Using PBE in Quantum ESPRESSO 7.5, the mean nearest-neighbour distance was computed candidate by candidate to find, among 11 crystals that contain molybdenum, one at 2.058 Å within 0.030 Å. The following table contains the mean atomic mass of all candidates, which was known in advance.

```json
[
  {"candidate": "Co2IrMo (P4/mmm)", "mean atomic mass (u)": 101.5},
  {"candidate": "Ta2WMo3C6 (Cm)", "mean atomic mass (u)": 75.5},
  {"candidate": "FeMo3 (R-3m)", "mean atomic mass (u)": 85.9},
  {"candidate": "Ti2WMoCN (Imm2)", "mean atomic mass (u)": 66.9},
  {"candidate": "TaWMo (P3m1)", "mean atomic mass (u)": 153.6},
  {"candidate": "NbWMoSi6 (Imm2)", "mean atomic mass (u)": 60.1},
  {"candidate": "TiMo3 (P4/mmm)", "mean atomic mass (u)": 83.9},
  {"candidate": "RuMo (WC type)", "mean atomic mass (u)": 98.5},
  {"candidate": "Ta2WMo3 (Amm2)", "mean atomic mass (u)": 138.9},
  {"candidate": "MoSi3C4 (P3m1)", "mean atomic mass (u)": 28.5},
  {"candidate": "AlMoN2 (P-3m1)", "mean atomic mass (u)": 37.7}
]
```

Among crystals that contain molybdenum, a higher mean atomic mass had mostly gone with a larger mean nearest-neighbour distance in earlier results, and this was used to select the next candidate.

For FeMo3, calculated first, the mean nearest-neighbour distance came out as 2.659 Å.

Since the value exceeded the target, the next candidate was chosen with a lower mean atomic mass. The calculation for MoSi3C4 (28.5 u) yielded 1.911 Å.

Drawing a straight line through the last two results gave an estimated mean atomic mass of about 39.8 u. The closest remaining candidate was AlMoN2, with 37.7 u, which gave 2.070 Å.

This crystal was therefore identified as the one sought, and the search ended after three runs.